### Locating the share of Al replaced by In that sets the density of Ti3AlN (Pm-3m)

The question was at which share of Al replaced by In the density of Ti3AlN (Pm-3m) comes to 5.66 g/cm³, within 0.08 g/cm³. We answered it with MACE-MPA-0 calculations in MACE. Runs can be performed at 0, 25, 50, 75 and 100 %, and at no other setting.

A first calculation at 25 % yielded 4.81 g/cm³. The value was too low, but one run cannot show the direction. We therefore ran a second calculation at 50 % and obtained 5.24 g/cm³.

A straight line through the last two runs reaches the target at about 74 %. The nearest available setting is 75 %, which gave 5.66 g/cm³. This meets the tolerance. In total, the search required three runs.

All runs are collected in the following table in chronological order.

```
share replaced (%)  density (g/cm³)
25                             4.81
50                             5.24
75                             5.66
```